Matching a target maximum zone-centre phonon frequency without LO shift within a set of crystals that contain lanthanum

Which of 12 crystals that contain lanthanum has a maximum zone-centre phonon frequency without LO shift of 452.9 cm⁻¹ (tolerance 20.0 cm⁻¹)? Candidates are evaluated sequentially with PET-OMat-S in UPET.

For each candidate, the mean nearest-neighbour distance is available from earlier calculations and is given in the table below.

| candidate | structure | mean nearest-neighbour distance (Å) |
|---|---|---|
| La2PdSi6 | Amm2 | 2.5387 |
| Li4LaNbN4 | P2/m | 2.0549 |
| LaSmCrGa6 | F-43m | 2.6572 |
| KLaTaFeO6 | F-43m | 2.1377 |
| LaTaVO6 | P312 | 2.0269 |
| La2PN | P4/mmm | 2.8653 |
| LaZn2GaAs | P4/nmm | 2.6846 |
| LaScO3 | P3m1 | 2.1948 |
| LaZnFeO4 | R3m | 2.0260 |
| La2AlNiO6 | R-3 | 2.0260 |
| LaOF | R-3m | 2.4667 |
| La2CuPdSi4 | Amm2 | 2.6158 |

Earlier results for crystals that contain lanthanum show that a larger mean nearest-neighbour distance mostly accompanies a lower maximum zone-centre phonon frequency without LO shift. This trend guides the choice of candidates.

1. Initial candidate: LaSmCrGa6, with 236.8 cm⁻¹.
2. The result is too low. Next is a crystal with a smaller mean nearest-neighbour distance: LaScO3, with 2.1948 Å. It gives 578.3 cm⁻¹.
3. This is above the target, so the next candidate has a larger mean nearest-neighbour distance: LaOF, with a mean nearest-neighbour distance of 2.4667 Å. It gives 451.7 cm⁻¹.

This is the crystal that was sought, and the search ends.